For WMo2O9 (P-3m1), I searched for the pressure that gives a lattice parameter c of 6.585 Å, within 0.003 Å. The runs used PET-OMat-S in UPET. At the moment the only settings I can compute are 0, 2.5, 5 and 7.5 GPa.

Starting at 0 GPa, I got 6.633 Å. Right now the value is too high. Since pressure usually shortens the lattice parameters, I moved to 2.5 GPa. The value there is 6.606 Å.

Drawing a straight line through the last two points puts the target near 4.4 GPa. The nearest setting I can use is 5 GPa. It gives 6.584 Å. This hits the target: 5 GPa gives 6.584 Å.